Which of these 11 crystals of space group P6_3mc has a Debye temperature of 446 K, give or take 10 K? One candidate at a time, MACE-MPA-0 calculations in MACE answer that. For all candidates, the mean atomic mass is known beforehand:

| candidate | mean atomic mass (u) |
|---|---|
| WSiC2 | 59.0 |
| CaIn2SbP | 84.5 |
| CrAlMoC | 46.7 |
| SrIn2SbP | 94.0 |
| BaIn2SbP | 103.9 |
| MgIn2SbP | 81.3 |
| ZrAlWC | 78.5 |
| MgZn2O3 | 33.8 |
| Li6MgO4 | 11.8 |
| TiAlWC | 67.7 |
| AlInCO | 42.5 |

The choice is guided by a trend seen in earlier results for crystals of space group P6_3mc: a higher mean atomic mass mostly goes with a lower Debye temperature. Starting with MgIn2SbP, the result is 190 K. The value falls short, so the choice falls on MgZn2O3, which has a lower mean atomic mass of 33.8 u. It gives 442 K. With that, the search is over, since this crystal meets the target within tolerance.